Task: find the biaxial strain in the (110) plane at which Sr2ZnMoO6 (Fm-3m) has a band gap of 1.955 eV (tolerance 0.010 eV). Calculations are run with PBE in CP2K 2026.2. The available settings are limited to -3, -2, -1 and 0 %.

The search begins at 0 %, which gives 2.154 eV. -2 % was chosen next, because the first run, made at one end of the range, had given a value that was too high and left settings on only one side. It gave 2.019 eV. The last two runs, joined by a straight line, put the target near -2.9 %. At -3 %, the nearest available setting, 1.953 eV is obtained. This falls within the tolerance, so no further settings were tried.